To determine the biaxial strain in the (001) plane at which LaAlO3 (cubic perovskite) attains a minimum direct gap of 3.264 eV, within 0.020 eV, a series of PBE calculations was carried out in SIESTA. Only the settings 0, +0.8, +1.6 and +2.4 % can be examined, as the runs are restricted to these values.

Starting at +0.8 %, the calculation gives 3.492 eV. Since the value exceeds the target and one run gives no indication of direction, the next calculation is placed at +1.6 %, yielding 3.378 eV. According to a linear estimate from the last two runs, the target lies near +2.40 %. At +2.4 %, the nearest setting available, the calculation yields 3.267 eV. That result falls within the tolerance, which brought the search to an end.